Using r2SCAN in the unnamed code, we look for the biaxial strain in the (10-10) plane that brings the volume per atom of Sb (R-3m) to 31.222 Å³, with a tolerance of 0.080 Å³. The available settings are limited to -2, -1, 0, +1 and +2 %.

Our first try is at 0 %, which gives 31.605 Å³. Our current value is too high, and stretching a crystal usually gives it more volume. The search therefore moves to -2 %, which gives 30.814 Å³. The last two runs, joined by a straight line, put the target at roughly -1.0 %. At -1 %, the closest setting to that, the result is 31.204 Å³. The search is complete after three runs. The setting -1 % gives 31.204 Å³, which meets the target of 31.222 Å³.